**Searching among crystals that contain molybdenum for a chosen density of states near the Fermi level**

Calculations with PBE in VASP 6.6.1 are made one candidate at a time, to find which of 13 crystals that contain molybdenum has a density of states near the Fermi level of 0.461 states/eV per atom, within 0.020 states/eV per atom. As a starting point, here is the mean nearest-neighbour distance of each candidate from earlier calculations.

| candidate | mean nearest-neighbour distance (Å) |
|---|---|
| NiMoSi (half-Heusler) | 2.4266 |
| NbWMo (Fmm2) | 2.7401 |
| MoAs (NiAs type) | 2.5662 |
| Ta2MoCN2 (Amm2) | 2.0673 |
| Hf2Ti2MoN5 (R3m) | 2.1816 |
| FeMoB8 (C2/m) | 1.8080 |
| FeMoB2 (I4_1md) | 2.0297 |
| TaMo3N4 (P-3m1) | 2.1769 |
| TaMoO4 (Cmmm) | 2.0287 |
| CrMoC2 (P4/mmm) | 2.1165 |
| AlMo3 (Immm) | 2.6662 |
| TiRu4Mo3 (Cmmm) | 2.6019 |
| CoMoSi4 (Cmmm) | 2.5435 |

Previous results offer a hint for crystals that contain molybdenum: where the mean nearest-neighbour distance is larger, the density of states near the Fermi level is mostly higher too.

Starting with NiMoSi, the calculation gives 0.911 states/eV per atom. Too high, then. Next is FeMoB8, whose mean nearest-neighbour distance of 1.8080 Å is smaller, and it yields 0.102 states/eV per atom. Joining the last two results with a straight line points to a mean nearest-neighbour distance of roughly 2.0825 Å. That makes Ta2MoCN2, with 2.0673 Å, the next choice. It returns 0.183 states/eV per atom. Below the target, then. Next in line is Hf2Ti2MoN5, chosen for its larger mean nearest-neighbour distance of 2.1816 Å, and it gives 0.442 states/eV per atom. This crystal fits, and the search ends here.